Finding the right strain along the line at right angles to a shortest lattice vector under uniaxial stress for a chosen electron affinity in WS2 (single layer)

The goal is an electron affinity of 3.905 eV for WS2 (single layer), give or take 0.007 eV. The question is what strain along the line at right angles to a shortest lattice vector under uniaxial stress gets there. We use PBEsol calculations in VASP 6.6.1 to find out. Runs were possible at a fixed set of settings only. These were 0, +0.5, +1 and +2 %.

The search begins at 0 %, with a result of 3.762 eV. A value that is too low at an end of the range leaves just one direction to go. So the search moves to +1 %. This run gives 3.837 eV.

Draw a straight line through the last two points. It reaches the target near +1.91 %. At +2 %, the nearest option, the result is 3.906 eV. That is within the tolerance, and the search ends.